Which of 10 crystals that contain zinc has a formation energy of -2.49 eV/atom, within 0.03 eV/atom? To find out, the formation energy is calculated with PBEsol in VASP, one candidate at a time.

The mean atomic mass of every candidate is already known and listed below.

\begin{tabular}{lrr}
\hline
candidate & structure & mean atomic mass (u) \\
\hline
ZnSnSe2 & Pm & 86 \\
Zn2SbI & P-6m2 & 95 \\
MgZnCd2Te4 & Cm & 103 \\
ZnGa2CdCu2S6 & P1 & 53 \\
Zn6Se5S & Cm & 68 \\
ZnAl4CdO8 & Cm & 30 \\
Zn6SeS5 & P-4m2 & 53 \\
HfZn3 & Cu3Au type & 94 \\
Zn2CoAu & P4/mmm & 97 \\
ZnPb3Se4 & P3m1 & 125 \\
\hline
\end{tabular}

A pattern from earlier results for crystals that contain zinc helps here: those whose mean atomic mass is higher mostly have a formation energy that is higher. First up is Zn6SeS5, which gives -0.78 eV/atom. That is too high, so the next candidate should have a lower mean atomic mass: ZnAl4CdO8, at 30 u. It gives -2.47 eV/atom. That matches the target of -2.49 eV/atom within the tolerance, so the search ends with this crystal.